# Si3N4 (P6_3/m): setting the band gap by pressure

Our goal here: a band gap of 4.25 eV for Si3N4 (P6_3/m), within 0.01 eV, by choosing the right pressure. All runs are done with PBEsol in GPAW. Runs can only be done at the following settings: 0, 3, 6 and 9 GPa.

The first setting is 0 GPa, which gives 4.14 eV. The first run, at the outermost setting, gave a value that is too low. With that, the search can only move in one direction. Next comes 6 GPa, with a result of 4.22 eV. From the last two runs, a linear estimate puts the target at roughly 8.3 GPa. We run at 9 GPa, as close as we can get, and obtain 4.25 eV. That is close enough to 4.25 eV, and the search ends after three runs.